Matching a wanted density of states near the Fermi level within crystals of space group P4mm that contain sulfur

Among 14 crystals of space group P4mm that contain sulfur, one is sought whose density of states near the Fermi level is 0.123 states/eV per atom within 0.020 states/eV per atom. Calculations with rev-vdW-DF2 in VASP are run on one candidate after another.

From earlier calculations, we already know the volume per atom of every candidate. The table lists them.

| candidate | volume per atom (Å³) |
|---|---|
| ZnGeS2 | 21.0 |
| Cu2TeS | 19.3 |
| Mn2SeS | 17.4 |
| CdCu3S4 | 19.1 |
| CuSnS2 | 20.2 |
| CoBiS3 | 19.8 |
| ZnCu3S4 | 19.1 |
| CdCu2PbS4 | 21.4 |
| Mg2Zn2Te2SeS | 22.1 |
| HgSnS2 | 24.9 |
| Fe2SeS | 17.0 |
| CaZnSn2S4 | 23.0 |
| CoSbS3 | 19.2 |
| MgCu3S4 | 18.2 |

We can use a trend seen before in crystals of space group P4mm that contain sulfur: a larger volume per atom mostly comes with a lower density of states near the Fermi level. It points to the next candidate.

We start with Mn2SeS and get 0.609 states/eV per atom.

The last result sits above the target. Next comes Mg2Zn2Te2SeS, with its larger volume per atom of 22.1 Å³, and it gives 0.135 states/eV per atom.

This is the one. No further candidates are needed.